The question here is at which biaxial strain in the (0001) plane the minimum direct gap of MoSe2 (P6_3/mmc) reaches 1.96 eV, within 0.02 eV. We answer it with HSE06@PBE calculations in GPAW 26.7.0. All geometries were relaxed with PBE+D3(BJ) beforehand. Runs can only be done at the following settings: -1.6, -0.8, 0, +0.8 and +1.6 %.

Our first run is at +1.6 %, with a result of 1.88 eV. The first run already used the setting at one end of the range, and the result came out too low. That leaves only the settings on one side, so the next run uses +0.8 %, which gives 1.96 eV. This falls inside the tolerance, so the search is finished.